I look among 10 silver-doped crystals for one with a change in volume per atom of -1.45 %, within 0.10 %. Each candidate is calculated separately with SevenNet-0 in SevenNet.

From earlier calculations I already know the distance to the site's neighbours of every candidate:

```
candidate  crystal structure                      defect  mean distance to neighbours (Å)
In2S3                   R-3c  Ag-doped, cell of 40 atoms                           2.6833
TiSiO4                  Cmmm  Ag-doped, cell of 24 atoms                           2.1280
Pt5Rh3                I4/mmm  Ag-doped, cell of 32 atoms                           2.7850
MgNi               CsCl type  Ag-doped, cell of 32 atoms                           2.7541
Mg                       hcp  Ag-doped, cell of 36 atoms                           3.1158
ZrWMo2Si4               Pmm2  Ag-doped, cell of 32 atoms                           2.5276
LiGa2Ru              Heusler  Ag-doped, cell of 32 atoms                           2.7012
Os                       hcp  Ag-doped, cell of 36 atoms                           2.8266
ZnO                 P4_2/mnm  Ag-doped, cell of 32 atoms                           2.2534
Ca2ZnP2               I4/mmm  Ag-doped, cell of 25 atoms                           2.7904
```

I choose the candidates using a trend from earlier results: among silver-doped crystals, the change in volume per atom is mostly smaller where the distance to the site's neighbours is larger.

1. Starting with Ag-doped ZrWMo2Si4, I find 0.88 %.
2. This is too high, so I take a crystal with a larger distance to the site's neighbours next: Ag-doped Os, whose distance to the site's neighbours is 2.8266 Å. It gives 0.88 %.
3. I need a lower value, so I go to a crystal with a larger distance to the site's neighbours. For Ag-doped Mg, with 3.1158 Å, I get -1.49 %.

This is the crystal I was looking for, so the search ends after three runs.